Which of 12 sheets that contain sulfur has an effective hole mass of 2.4 mₑ, within 0.1 mₑ? We calculate the effective hole mass one candidate at a time with PBE+D3(BJ) in VASP.

The table lists the band gap for every candidate, taken from previous calculations.

```json
[
  {"candidate": "Sb6Te6Se2S", "form": "single layer", "band gap (eV)": 0.87},
  {"candidate": "Zr3Se2S4", "form": "single layer", "band gap (eV)": 0.70},
  {"candidate": "Zr2Hf2Se3S5", "form": "2 layers", "band gap (eV)": 0.56},
  {"candidate": "Bi2S2O", "form": "2 layers", "band gap (eV)": 0.66},
  {"candidate": "ZnGa2S4", "form": "2 layers", "band gap (eV)": 1.15},
  {"candidate": "Bi2Sb2Te2Se3S", "form": "2 layers", "band gap (eV)": 0.64},
  {"candidate": "Al2SeS", "form": "single layer", "band gap (eV)": 2.07},
  {"candidate": "YInSe2S", "form": "2 layers", "band gap (eV)": 0.91},
  {"candidate": "Pt3SnS8", "form": "single layer", "band gap (eV)": 1.34},
  {"candidate": "PtSnSe3S", "form": "single layer", "band gap (eV)": 0.76},
  {"candidate": "GeSn3Se4S4", "form": "single layer", "band gap (eV)": 0.57},
  {"candidate": "AlInS3", "form": "2 layers", "band gap (eV)": 1.15}
]
```

Guided by earlier results for sheets that contain sulfur, in which the effective hole mass is mostly larger where the band gap is larger, the search proceeds accordingly.

Starting with GeSn3Se4S4, we obtain an effective hole mass of 0.4 mₑ. This is too low, so a crystal with a larger band gap follows: Al2SeS, with 2.07 eV. It gives 2.4 mₑ. No further candidates need to be examined, since this crystal meets the tolerance.